The target is an effective electron mass of 0.39 mₑ for MoTe4Br (P-1), with a tolerance of 0.01 mₑ. Runs with PBE in PySCF 2.15.1 are made at different values of the pressure until it is met. The atomic positions and cell shapes had been optimised with r2SCAN+D3(BJ) in advance. No settings other than 0, 1, 2 and 4 GPa can be run.

A first run at 0 GPa gives 0.44 mₑ.

The opening run, at an outermost setting, returned a value above the target. All remaining candidates lie on one side of it. The search continues with 1 GPa, which gives 0.39 mₑ.

With this value the target is reached within the tolerance. The search is complete.